The aim was to find the shear strain between [110] and [001] that brings the mean nearest-neighbour distance of LuInCu2 (Heusler) to 2.798 Å, within a tolerance of 0.002 Å, on the basis of PET-MAD-S 1.6 calculations carried out in UPET. Runs can be carried out only at 0, +0.75, +1.5 and +2.25 %, with no intermediate settings.

We began at 0 %, which yields 2.811 Å. With the first run placed at one end of the range of settings and its result too high, all remaining candidates lie on a single side. Among them, +0.75 % comes next, and it gives 2.799 Å. The value is within the tolerance, which ends the search.